Our search covers 8 crystals of space group R3m. The target is a minimum direct gap of 1.236 eV with a tolerance of 0.060 eV. Each step is one calculation with r2SCAN in VASP 6.6.1. A different method, PBEsol, was used to relax the structures first.

The mean atomic mass of every candidate is known beforehand and is shown below.

| candidate | mean atomic mass (u) |
|---|---|
| AlGaSbAs | 73.3 |
| Si3C7 | 16.8 |
| Ge2TeSe | 88.0 |
| Zn3CdO4 | 46.6 |
| Ga3In2As5 | 81.3 |
| ZnSe | 72.2 |
| Si6SnC7 | 26.5 |
| TiCdAsP | 66.5 |

For crystals of space group R3m, earlier results suggest a pattern. Where the mean atomic mass is higher, the minimum direct gap is mostly smaller. We let this guide the search.

The search opens with Ga3In2As5, whose minimum direct gap turns out to be 0.219 eV. We are below the target, so the next crystal should have a lower mean atomic mass. Zn3CdO4 fits, with 46.6 u, and gives 0.499 eV. That is too low, so next we pick a crystal with a lower mean atomic mass: Si6SnC7, at 26.5 u. It gives 2.533 eV. Let us take stock. The results so far, combined with the rule that guided our choices, say that the crystal we seek should have a mean atomic mass between 26.5 u and 46.6 u. Checking the list of untried candidates, we find none in this range. The search therefore ends without a find. For comparison, the closest value seen across three runs was 0.499 eV, for Zn3CdO4.